Screening crystals that contain platinum for a given Debye temperature

Which of these 12 crystals that contain platinum has a Debye temperature of 376.05 K, within 7.00 K? To find out, we calculate the Debye temperature candidate by candidate, with PET-OMat-S in UPET 0.3.1. For every candidate the mean atomic mass is known in advance, as listed below.

```
candidate    structure  mean atomic mass (u)
TiAl2CoPt2        Amm2                 91.82
Y2Pt2BiSb          R3m                149.79
Al2Ni2PtRu        P4mm                 77.92
Fe2Ni5Pt          Pmm2                 75.03
Fe2CoNi4Pt        Pmmm                 75.06
MnFePt2           Pmmm                125.24
Pt2WMo5          P-4m2                131.72
NbPtIrMo5         Pmm2                119.99
Ce2Pt3Ru3B4     P6/mmm                100.99
PdPtGe2         Pmc2_1                111.69
FeNi6Pt          Fm-3m                 75.39
CrPt5             Cmmm                171.23
```

To choose among the candidates, we use a trend seen in earlier results for crystals that contain platinum: those with a higher mean atomic mass mostly show a lower Debye temperature. We start the search with Fe2CoNi4Pt and obtain 437.17 K. This is too high, so we turn to a crystal with a higher mean atomic mass: Ce2Pt3Ru3B4, whose mean atomic mass is 100.99 u. It gives 365.14 K. A linear estimate gives a mean atomic mass of about 97.06 u. Among the remaining candidates, TiAl2CoPt2 comes closest at 91.82 u. It gives 376.60 K. This crystal is the one we were looking for, so the search ends here.